For Si4SnC5 (P3m1), runs with optB88-vdW in VASP 6.6.1 search for the strain along [1-100] under uniaxial stress that brings the band gap to 0.462 eV, within 0.030 eV. All crystal structures had been relaxed with PBE before these calculations. Sampling is restricted to -3, -2, -1 and 0 %, with nothing in between.

With 0 % as the starting point, the value is 0.866 eV. Too high: that was the outcome of the first run, made at the end of the available range. With the search now confined to one side, −1 % is tried next and gives 0.707 eV. Drawing a straight line through the last two points puts the target near −2.5 %, so −3 % comes next and gives 0.384 eV. Bracketed by −3 % and −1 %, the target calls for a run at −2 %, which gives 0.546 eV. Between −3 % and −2 % lies the target, 0.462 eV, but neither of these neighbouring settings comes within the tolerance. −3 % gives the closest result, 0.384 eV. Interpolating linearly between the two results gives an estimate of about −2.5 %.